Selecting from crystals of space group P-3m1 that contain oxygen by density

The question is which of 10 crystals of space group P-3m1 that contain oxygen has a density of 6.8 g/cm³, within 0.2 g/cm³. The density is calculated with r2SCAN in VASP, one candidate at a time.

Already known for each candidate is the mean atomic mass, listed as follows.

| candidate | mean atomic mass (u) |
|---|---|
| ScGaCu2O4 | 38.2 |
| Ca2MgO3 | 25.4 |
| SiGeO4 | 27.5 |
| Sr3Sc2HfO9 | 45.0 |
| Ba2SrSn3O9 | 57.5 |
| GaInAg2O4 | 58.0 |
| YScAl2O6 | 28.4 |
| BaHfP2O8 | 42.1 |
| LaBiO3 | 79.2 |
| Pr2SeO2 | 78.6 |

In crystals of space group P-3m1 that contain oxygen, as earlier results show, the density mostly rises with the mean atomic mass, being higher where the mean atomic mass is higher, and the choice follows this. Starting with Sr3Sc2HfO9, the result is 5.4 g/cm³. Since the result is too low, Ba2SrSn3O9 is taken next, with its higher mean atomic mass of 57.5 u. It gives 6.9 g/cm³. The crystal sought is thus found, its value meeting the target of 6.8 g/cm³ within the tolerance.